**Finding the biaxial strain in the (001) plane that gives ScRu (CsCl type) a chosen strain normal to the plane**

For ScRu (CsCl type), the question is at which biaxial strain in the (001) plane the strain normal to the plane reaches −0.722 %, within 0.080 %. Calculations with r2SCAN in the unnamed code answer it one run at a time. It helps to keep in mind that the calculations cover just -1, -0.5, +0.5 and +1 %, and nothing beyond these settings.

The search opens at −0.5 %, with a result of 0.407 %. With the current result too high, physics offers a clear hint: a crystal that is stretched in a plane usually gets thinner across it. Following that hint, the search moves to +1 %, which gives −0.765 %. This is close enough to the target of −0.722 %, so the search stops after two runs.